Using Quantum ESPRESSO with PBE, runs at several values of the biaxial strain in the (111) plane are made until the maximum zone-centre phonon frequency without LO shift of BeO (zinc blende) is within 2.0 cm⁻¹ of 745.8 cm⁻¹. Runs are available only at the following settings: -1.6, -0.8, 0, +0.8 and +1.6 %.

The first run, at 0 %, gives 700.5 cm⁻¹. That is too low. One run does not show which way to go, so a second run follows at +1.6 %. It gives 696.3 cm⁻¹.

Since the result moved away from the target, the next run is made at -0.8 %, on the opposite side. It yields 722.9 cm⁻¹. The direction was right, but the step was too small. At -1.6 %, further along, the result is 744.7 cm⁻¹. The run at -1.6 %, with 744.7 cm⁻¹, meets the target. The search needed four runs.